I am searching 12 crystals that contain molybdenum for a formation energy of -2.2501 eV/atom, within 0.0500 eV/atom, calculating one candidate at a time with vdW-DF-C09 in SIESTA 5.4.2.

For each candidate I already have the mean atomic mass:

| candidate | structure | mean atomic mass (u) |
|---|---|---|
| WMoTeS3 | P2_1/m | 83.93 |
| MoTe2 | P6_3/mmc | 117.05 |
| WMoTe2S2 | Cm | 99.85 |
| CoMo3 | P4/mmm | 86.70 |
| VMoC | P3m1 | 52.97 |
| LiMo3S6 | P-3m1 | 48.72 |
| CdMoSiO6 | P312 | 36.94 |
| Mo2Te3Se | Pmn2_1 | 108.95 |
| VMoS5 | I4mm | 43.88 |
| FeMoPbP | Pm | 97.49 |
| ReMo3S8 | Pmm2 | 60.88 |
| MoAs2 | I4/mmm | 81.93 |

For crystals that contain molybdenum, earlier results suggest that when the mean atomic mass is higher, the formation energy is mostly higher as well. That guides my next pick. Candidate 1 is FeMoPbP. Result: 0.0461 eV/atom. To bring the value down I chose CdMoSiO6, whose mean atomic mass of 36.94 u is lower. Its result is -2.2520 eV/atom. Good enough: this crystal meets the target, and it took two runs.